Searching crystals that contain germanium for a chosen minimum optical phonon frequency

Goal: among 9 crystals that contain germanium, find one whose minimum optical phonon frequency is 52 cm⁻¹ within 4 cm⁻¹. Method: r2SCAN+D3(BJ) calculations in the unnamed code, one candidate after another. Earlier calculations give the volume per atom of each candidate, as listed below.

```
candidate,volume per atom (Å³)
Ca2SiGeN4 (I-4),12.356
MgGeN2 (P3m1),11.786
GeSe2 (I-42d),27.030
GeO2 (rutile),9.241
SiGeSn2O8 (P2/m),10.190
GeO2 (P3_121),13.316
GeC (P3m1),11.796
Cu2GeCl6 (R-3),21.080
GeO2 (CdI2 type),10.854
```

Earlier results for crystals that contain germanium show that those with a larger volume per atom mostly have a lower minimum optical phonon frequency. This rule guides the choice of the next candidate. Candidate 1 is GeO2 (rutile), with a calculated minimum optical phonon frequency of 164 cm⁻¹. Too high. Following the rule of thumb, we pick GeO2 (P3_121), with a larger volume per atom of 13.316 Å³. The result is 124 cm⁻¹. From the last two results, a straight line points to a volume per atom near 20.651 Å³. Cu2GeCl6 is nearest among those left, with 21.080 Å³, and gives 51 cm⁻¹. This matches the target of 52 cm⁻¹ within the tolerance, so this crystal is the one we are looking for.